Screening crystals of space group P-4m2 by effective electron mass

The target is an effective electron mass of 0.130 mₑ, with a tolerance of 0.020 mₑ. There are 11 crystals of space group P-4m2 to choose from. Each effective electron mass comes from an r2SCAN calculation in VASP. Geometries were taken from a PBE relaxation done beforehand.

Each candidate has a known minimum direct gap from previous calculations. The table shows these values.

| candidate | minimum direct gap (eV) |
|---|---|
| ScAlN2 | 3.4 |
| Zn3CdTe2S2 | 1.3 |
| ZrGeO4 | 1.5 |
| ZrTi3O8 | 2.6 |
| Zr2HfTiS8 | 0.6 |
| Zr2HfTiSe8 | 0.4 |
| AlBN2 | 3.6 |
| InAlN2 | 1.4 |
| Cd2TeS | 0.9 |
| GaAlN2 | 3.1 |
| Zr2HfTiO8 | 2.7 |

The choice of candidate relies on earlier results for crystals of space group P-4m2. In those results, the effective electron mass is mostly larger where the minimum direct gap is larger.

For InAlN2, the first candidate, the effective electron mass is 0.173 mₑ. The value exceeds the target. The search moves to a smaller minimum direct gap. Zn3CdTe2S2 has 1.3 eV and gives 0.125 mₑ. The search is complete after two runs. This crystal meets the target.